For ZnSe (zinc blende), the density depends on the biaxial strain in the (001) plane. Runs with PET-MAD-S 1.6 in UPET find the biaxial strain in the (001) plane that gives 5.338 g/cm³, within 0.010 g/cm³. Calculations can be done at -4.5, -3, -1.5 and 0 % and at no other setting.

At 0 %, the first run gives 5.272 g/cm³.

Result so far: too low. From physics, stretching a crystal usually lowers its density. The search therefore continues with -3 %, which gives 5.424 g/cm³.

The last two runs define a straight line. It meets the target near -1.3 %. The closest setting is -1.5 %, which gives 5.345 g/cm³.

This is close enough. The search stops.